A survey of titanium vacancies for a chosen defect formation energy

Our goal is a defect formation energy of 2.509 eV, within 0.200 eV, and the candidates are 13 titanium vacancies. Each is calculated separately with PET-OMAD-S using UPET.

Each candidate's outward shift of the neighbours is available from earlier calculations, and the table that follows sets these values side by side.

| candidate | crystal structure | defect | mean outward shift of neighbours (Å) |
|---|---|---|---|
| ZrTiN2 | Pmmn | Ti vacancy, cell of 31 atoms | 0.07 |
| Ti2Al12WMo | I4/mmm | Ti vacancy, cell of 31 atoms | -0.02 |
| HfTiSi2 | Pmn2_1 | Ti vacancy, cell of 31 atoms | -0.08 |
| Ti2Si3Ge | C2 | Ti vacancy (next to 3 Ge and 7 Si), cell of 35 atoms | -0.04 |
| Ti4BS2N | P-3m1 | Ti vacancy (6-fold site), cell of 31 atoms | -0.04 |
| ZrTiCN | R3m | Ti vacancy, cell of 27 atoms | 0.12 |
| TiNbAl6 | Cmmm | Ti vacancy, cell of 31 atoms | -0.02 |
| TiTaAl6 | Cmmm | Ti vacancy, cell of 31 atoms | -0.01 |
| Ti5V3Si8 | Cmmm | Ti vacancy (site 1 of 3), cell of 31 atoms | -0.05 |
| TiTaNbC3 | I4mm | Ti vacancy, cell of 29 atoms | 0.04 |
| Ti4Al7Pt | Pmmm | Ti vacancy (next to 10 Al and 2 Ti), cell of 23 atoms | -0.01 |
| TiTaNbN3 | P-6 | Ti vacancy, cell of 35 atoms | 0.08 |
| Zr2TiPtSi4 | Pm | Ti vacancy, cell of 31 atoms | -0.04 |

Earlier results for titanium vacancies show that those with a larger outward shift of the neighbours mostly have a higher defect formation energy as well. This trend guides the choice of which candidate to try next.

1. Taking the Ti vacancy in Zr2TiPtSi4 first, we obtain 2.164 eV.
2. That result is too low, so a crystal with a larger outward shift of the neighbours comes next: the Ti vacancy in Ti2Al12WMo, whose outward shift of the neighbours is -0.02 Å. It gives 2.601 eV.

After two runs, the Ti vacancy in Ti2Al12WMo gives 2.601 eV and so satisfies the target of 2.509 eV.